### Target formation energy within crystals that contain lead: candidate search

The formation energy is calculated with LDA in SIESTA 5.4.2 for one candidate at a time, until one of 13 crystals that contain lead gives -2.300 eV/atom within 0.100 eV/atom. The table below lists the mean nearest-neighbour distance of every candidate, as obtained in earlier calculations.

| candidate | mean nearest-neighbour distance (Å) |
|---|---|
| PbBi2Te2S2 (R3m) | 2.9269 |
| Pb3SeS2 (P-3m1) | 2.9610 |
| MgAu2Sn2Pb (R3m) | 2.7886 |
| LiSiPb (P6_3/mmc) | 2.8694 |
| BaHf2PbO6 (Pmm2) | 2.1707 |
| PbSe (Cmcm) | 2.8392 |
| BaMnPb2 (I4/mmm) | 3.0201 |
| Cd2PbSeS2 (P3m1) | 2.5865 |
| CaPbO2 (Pmma) | 2.3589 |
| MoPbO4 (I4_1/a) | 1.9104 |
| HfAl2PbO6 (P4/mmm) | 1.9630 |
| GePbBiAs (R3m) | 2.6407 |
| PbSeS (Ima2) | 2.5332 |

Among crystals that contain lead, a larger mean nearest-neighbour distance has mostly been found together with a higher formation energy in earlier calculations, and the search is guided accordingly.

A formation energy of -3.436 eV/atom is obtained for BaHf2PbO6, the first candidate.

Too low. A larger mean nearest-neighbour distance is chosen next, that of PbSeS (2.5332 Å), which yields -0.408 eV/atom.

A straight line through the last two points meets the target at a mean nearest-neighbour distance of about 2.3067 Å. The nearest remaining crystal is CaPbO2 (2.3589 Å), which gives -2.316 eV/atom.

This matches -2.300 eV/atom within the tolerance, so the search is concluded with this crystal.